Which of these 14 crystals of space group C2/m has a formation energy of -0.5837 eV/atom, to within 0.0700 eV/atom? To find out, we calculate the formation energy for one candidate at a time, using PET-OMAD-S in UPET. The table below lists the volume per atom of each candidate, known from earlier calculations.

| candidate | volume per atom (Å³) |
|---|---|
| BiSbTe3 | 32.115 |
| TaSb2 | 22.145 |
| KCu3S2 | 17.179 |
| GaAlN2 | 8.858 |
| VW3Si6Ge2 | 13.571 |
| ScGaN2 | 10.361 |
| K2Ag4S3 | 21.987 |
| Mg6SbAsP2 | 23.347 |
| TaNbW2 | 16.519 |
| Al6In | 17.585 |
| Sc4Al3N7 | 9.970 |
| Y3Sc4N7 | 12.495 |
| TiMoSi4 | 13.549 |
| NaTlSb2S4 | 23.877 |

When we choose among the candidates, a pattern from earlier results helps. In crystals of space group C2/m, those with a larger volume per atom mostly also have a higher formation energy.

The first candidate is GaAlN2. Its formation energy comes out as -0.7658 eV/atom. Too low. So the next pick has a larger volume per atom. ScGaN2, with 10.361 Å³, gives -1.0937 eV/atom. Against our expectation, ScGaN2 lands further from the target. This reminds us that the volume per atom is not the whole story. We carry on with the search. Since the value is too low, a crystal with a larger volume per atom is chosen next. This is TaNbW2, with 16.519 Å³, and it gives -0.0334 eV/atom. If we draw a straight line through the last two results, it reaches the target at a volume per atom of roughly 13.323 Å³. The closest remaining candidate is TiMoSi4 (13.549 Å³), which gives -0.5575 eV/atom. That is within the tolerance, which means we have found the crystal we wanted.